### Screening crystals of four elements for a chosen value of the maximum zone-centre phonon frequency without LO shift

Here the search runs over 8 crystals of four elements, seeking a maximum zone-centre phonon frequency without LO shift of 915.9 cm⁻¹ within 20.0 cm⁻¹. We compute one candidate at a time, with PET-MAD-S 1.6 in UPET.

The mean atomic mass is already known for every candidate and is listed below.

```
candidate   structure  mean atomic mass (u)
La2ZrS2N2       P-6m2                  65.9
GaIn3Ag3Sb         Pm                 107.4
Hf2VCN2          P3m1                  74.7
Ba2ZrHfTe6      P-3m1                 131.0
Ta2NbCN2         Amm2                  82.5
AlCuAgIr         P3m1                  97.7
In3TlAs3P        Amm2                 100.6
Al4GaBN6           Cm                  22.7
```

For crystals of four elements, previous results suggest that the maximum zone-centre phonon frequency without LO shift is mostly lower where the mean atomic mass is higher. The choice is guided by this. The search begins with Hf2VCN2, which gives 641.6 cm⁻¹. The value is below the target, so we turn to a crystal with a lower mean atomic mass. For Al4GaBN6, at 22.7 u, the result is 903.2 cm⁻¹. That matches 915.9 cm⁻¹ within the tolerance, so this crystal is the one sought, found after two runs.